Searching among crystals of space group P-6m2 for a chosen transverse speed of sound

The aim is to find which of 8 crystals of space group P-6m2 has a transverse speed of sound of 2.46 km/s, within 0.07 km/s. The transverse speed of sound is calculated with MACE-MPA-0 in MACE, one candidate at a time.

The following table lists the candidates together with their known mean atomic mass.

\begin{tabular}{lr}
\hline
candidate & mean atomic mass (u) \\
\hline
YMn6Ge4Sn2 & 73 \\
TiAl6Co & 34 \\
HfNb5N6 & 61 \\
LuSc2AlO6 & 39 \\
Ag2AuSn & 133 \\
LuZrHf2 & 156 \\
HfTaC2 & 96 \\
GaInBi2O6 & 70 \\
\hline
\end{tabular}

In earlier results for crystals of space group P-6m2, candidates with a higher mean atomic mass have mostly had a lower transverse speed of sound. This is used here to narrow the choice. The first calculation, for LuSc2AlO6, yields a transverse speed of sound of 3.51 km/s. To bring the value down toward the target, we move to a higher mean atomic mass with YMn6Ge4Sn2, whose mean atomic mass is 73 u. Its result is 3.04 km/s. The value is above the target. The next candidate therefore has a higher mean atomic mass: HfTaC2, at 96 u, gives 2.61 km/s. As the result exceeds the target, we turn to a crystal with a higher mean atomic mass, namely Ag2AuSn (133 u), which yields 1.08 km/s. In total the search used four runs. By the results obtained and the rule that steered the choice of candidates, the crystal being sought should have a mean atomic mass somewhere between 96 u and 133 u. Since none of the remaining candidates lies in this range, the search ends without finding one. Among the results, HfTaC2 came closest with 2.61 km/s.